One at a time, 15 crystals of four elements are calculated with PET-OMat-S in UPET 0.3.1 until one reaches a Debye temperature of 353.3 K, within 20.0 K.

The mean nearest-neighbour distance of every candidate is known from earlier calculations:

```
candidate    structure  mean nearest-neighbour distance (Å)
TiWMoC2            R3m                                 2.12
ZrHf2CN2            Pm                                 2.28
Ta6ZnBeGa2        Amm2                                 2.52
HfNbW2C3           R3m                                 2.17
CuAg3Au2Sn2       Amm2                                 2.87
YSc2InN4            Cm                                 2.28
NiCuAgSn          Pmmm                                 2.69
Ti2TaVSi4         Pmm2                                 2.57
TiMn2Co4Sb      P4/nmm                                 2.56
Hf3Ti2WN6           Pm                                 2.16
Co3PtSi2Sn2         Pm                                 2.36
GaInSbN            R3m                                 2.21
Pb6Te2SeS3        P2/m                                 3.08
YSc4InN6            Cm                                 2.26
WMoSi2Ge2         Amm2                                 2.65
```

The choice draws on earlier results for crystals of four elements: there, a larger mean nearest-neighbour distance usually comes with a lower Debye temperature. The first candidate is YSc2InN4, with a Debye temperature of 598.7 K. A larger mean nearest-neighbour distance should lower the result, so NiCuAgSn (2.69 Å) follows and gives 257.4 K. By a linear estimate from the last two results, the target lies near a mean nearest-neighbour distance of 2.57 Å. The closest candidate left is Ti2TaVSi4 (2.57 Å), which yields 347.5 K. This crystal fits the target, and no further candidates are needed.